### Crystals of space group P3m1 screened for a target minimum direct gap

Among 12 crystals of space group P3m1, one is sought with a minimum direct gap of 0.673 eV, within 0.040 eV. Since each minimum direct gap must be calculated with r2SCAN in VASP 6.6.1, the candidates are taken one by one. The geometries entering these calculations come from an earlier relaxation with rVV10. The following table gives the known mean atomic mass of every candidate.

| candidate | mean atomic mass (u) |
|---|---|
| WMo3Se6S2 | 84 |
| WMoTe3S | 116 |
| HfSnSe2S2 | 87 |
| In3GeSbSe7 | 91 |
| ScGe2SbS5 | 52 |
| GeBi3SbTe7 | 143 |
| WMo3Te4Se4 | 108 |
| GeBi3SbSe7 | 115 |
| PtSO | 81 |
| W4Te7Se | 142 |
| ScGe2SbTe5 | 106 |
| ScGe2SbSe5 | 79 |

For crystals of space group P3m1, earlier results indicate that a higher mean atomic mass mostly goes with a smaller minimum direct gap, and the choice of candidates is guided by this.

1. We begin with GeBi3SbTe7, which gives 0.564 eV.
2. This is too low, so a crystal with a lower mean atomic mass is chosen next: W4Te7Se, with a mean atomic mass of 142 u. It gives 0.562 eV.
3. The result for W4Te7Se moved away from the target, against the rule of thumb, so the mean atomic mass is not all that counts. The search continues. Since the value lies below the target, WMoTe3S follows, with its lower mean atomic mass of 116 u. It yields 0.687 eV.

Since this is within the tolerance, this crystal is the one that was looked for.